Using MACE at the MACE-MPA-0 level, we searched for the share of Ge replaced by Si giving NiPd3Pt2Ge3 (Pm) a volume per atom of 14.753 Å³, within 0.050 Å³. Calculations can only be run at the following settings: 0, 33.3, 66.7 and 100 %.

The first run, at 0 %, gives 15.025 Å³. Starting from an extreme setting gave a value above the target. That leaves only the settings on one side, and 33.3 % comes next, at 14.730 Å³. Close enough to 14.753 Å³, so the search is complete. Between the runs, an exact 14.753 Å³ corresponds to roughly 30.7 %.